At what biaxial strain in the (001) plane does the volume per atom of Cu2HgSiTe4 (I-42m) reach 26.56 Å³, within 0.04 Å³? Calculations with PBEsol in GPAW are used to answer this. Calculations are available only at -3.6, -2.4, -1.2 and 0 %.

The search begins at 0 %, with a result of 27.32 Å³. The value so far is too high. Since stretching a crystal usually gives it more volume, the next setting is -2.4 %, which gives 26.82 Å³. A straight line through the two latest runs meets the target at roughly -3.6 %. The next run is therefore at -3.6 %, the nearest available setting, giving 26.54 Å³. This meets the target of 26.56 Å³ within the tolerance, and no further runs are needed.